This search looks for the strain along [010] under uniaxial stress that brings the density of Ba2LaNbO6 (C2/m) to 6.211 g/cm³. A deviation of up to 0.005 g/cm³ is accepted. All runs use PET-MAD-S 1.6+D3(BJ) in UPET. Only the settings -1, 0, +1 and +2 % were available for the runs.

We begin at −1 %. The result is 6.278 g/cm³. The result so far is too high. It is known that stretching a crystal usually lowers its density. The next run therefore uses 0 %. It gives 6.250 g/cm³. By a linear estimate, the target lies at roughly +1.4 %. The run is made at +1 %, the nearest available setting. It returns 6.222 g/cm³. Moving further in the same direction, we run at +2 %. It returns 6.195 g/cm³. The search ends without a match. The target of 6.211 g/cm³ lies between the results for +1 % and +2 %. Neither result is within the tolerance. The best available setting is +1 %, which gives 6.222 g/cm³. Linear interpolation places the target near +1.4 %.